A target Fermi velocity among crystals that contain molybdenum

Among 11 crystals that contain molybdenum, we look for a Fermi velocity of 7.63 ×10⁵ m/s with a tolerance of 0.20 ×10⁵ m/s. The Fermi velocity of each candidate is calculated with AM05 in SIESTA, one at a time. Each candidate's mean nearest-neighbour distance is known from earlier calculations. The values are:

| candidate | structure | mean nearest-neighbour distance (Å) |
|---|---|---|
| AlRu2Mo | Heusler | 2.625 |
| VMoN2 | P4/mmm | 2.101 |
| Ti2NiMo | Heusler | 2.631 |
| NbMo2 | CdI2 type | 2.675 |
| HfMoN2 | P4/mmm | 2.198 |
| TaMoN2 | P-6m2 | 2.176 |
| NbWMo2 | Cmmm | 2.714 |
| WMo3 | P2/m | 2.714 |
| WMo | Cmmm | 2.722 |
| VMoN2 | P-6m2 | 2.088 |
| MoN | WC type | 2.168 |

To decide which candidate to try, we use what is known about crystals that contain molybdenum. Earlier results show that those with a larger mean nearest-neighbour distance mostly have a higher Fermi velocity.

The first calculation is for AlRu2Mo and gives 2.33 ×10⁵ m/s.

The value is short of the target, so a crystal with a larger mean nearest-neighbour distance comes next. For WMo, with 2.722 Å, the result is 7.87 ×10⁵ m/s.

The result is above the target. The next choice is a crystal with a smaller mean nearest-neighbour distance: NbMo2, at 2.675 Å. It gives 5.79 ×10⁵ m/s.

Too low. Following the rule of thumb, we pick NbWMo2, with a larger mean nearest-neighbour distance of 2.714 Å. The result is 7.50 ×10⁵ m/s.

No further crystals need to be checked, because this result is within the tolerance. This crystal is the one that was looked for.